Using r2SCAN (shifted to the G0W0@r2SCAN gap) in VASP, I search for the share of P replaced by As that gives MgP4 (P2_1/c) a refractive index at 193 nm of 2.545, with a tolerance of 0.040. The available settings are 0, 12.5, 50, 75 and 100 %. I cannot run the calculation at any other value.

The run at 0 % comes first and gives 2.665.

Because the first run, at the end of the range, gave a value that was too high, I could only move in one direction. I chose 50 % and obtained 2.190.

A linear estimate from the last two runs puts the target near 13 %, so I run at 12.5 %, the closest setting available. It gives 2.564.

This result is close enough to the target of 2.545, and I end the search after three runs.